I wanted to find the biaxial strain in the (001) plane at which Fe5Co3Pt2 (P4/mmm) has a net spin moment per atom of 1.822 μB (tolerance 0.004 μB), so I ran FLEUR MaX-R8.1 with LDA at several settings. The atomic positions and cells were taken from a prior PBEsol relaxation. Any run I do has to be at one of -3, -2, -1 and 0 %, as no other settings are possible.

Starting at 0 %, I got a value of 1.907 μB. The value from my first run was too high, and that run had used the last setting available in that direction. That left one side only, so I tried -1 % and got 1.881 μB. From a linear estimate based on the last two results, the target should lie near -3.3 %. I ran the closest available setting, -3 %, and got 1.823 μB. That falls within the tolerance, so I did not need further runs. It took three runs in all.